# Which of the crystals of space group P-43m has the volume per atom we are after?

In this exercise, we search 12 crystals of space group P-43m for one with a volume per atom of 16.3 Å³, to within 0.9 Å³. Each candidate is calculated separately with PBE in VASP 6.6.1. We already know the mean atomic mass of all candidates. They are listed below.

```
candidate  mean atomic mass (u)
Zr3Sb4                   108.67
Si3B4                     18.21
RuBrCl4                   53.80
Ge7I                      79.41
MgCd3Se4                  84.68
Zn4SeO3                   48.56
CdHg3S4                  105.30
Si4C3                     21.20
Zr4HfC3                   72.43
CdHg3Se4                 128.76
SiTe7                    115.16
Be3CdSe4                  56.92
```

We pick candidates with one trend in mind. In earlier results for crystals of space group P-43m, a higher mean atomic mass mostly came with a larger volume per atom. Our first run is for Si4C3, which gives 11.8 Å³. The value is too low, so we choose Zn4SeO3, which has a higher mean atomic mass of 48.56 u. The calculation gives 14.6 Å³. A straight line through the last two results puts the target at a mean atomic mass of about 65.17 u. Of the remaining candidates, Zr4HfC3 (72.43 u) comes nearest, and it gives 16.4 Å³. That is close enough to the target of 16.3 Å³, so the search ends with this crystal after three runs.